Target: a transverse speed of sound of 4.239 km/s for CaO (rock salt), within 0.080 km/s. Setting varied: share of Ca replaced by Zn. Method: PBEsol in VASP. The data set covers 0, 25, 50, 75 and 100 % and no other settings.

At 100 %, the first run gives 3.168 km/s. The first run used a setting at one end of the range. Its result was too low. Only settings on one side are left. The next run uses 75 % and gives 3.683 km/s. The last two runs give a linear estimate of about 48 %. The next run is at 50 %, the nearest available setting. It gives 4.042 km/s. A linear estimate from the last two runs gives about 36 %. We run at the nearest setting, 25 %, and get 4.419 km/s. The results for 25 % and 50 % lie on either side of 4.239 km/s. No setting lies between them. Neither result is within the tolerance. The best one is 25 %, which gives 4.419 km/s. A straight line gives about 37 % for the target.